**Finding the pressure that gives Ge3SnSe2S2 (Imm2) its desired lattice parameter a**

At which pressure does the lattice parameter a of Ge3SnSe2S2 (Imm2) reach 5.60 Å, within 0.01 Å? Calculations with PBE in VASP are used to answer this question. Within this study, a crystal can be computed at 0, 0.5, 1 and 2 GPa only.

At 0 GPa, the starting point, the calculation returns 5.69 Å. It is well established that pressure usually shortens the lattice parameters. As the current result was too high, the setting 1 GPa was the sensible next choice, and it returned 5.64 Å. A straight line through the last two runs reaches the target at about 1.80 GPa. The nearest available setting is 2 GPa, which gives 5.60 Å. That is close enough to the target of 5.60 Å, so the search stops after three runs.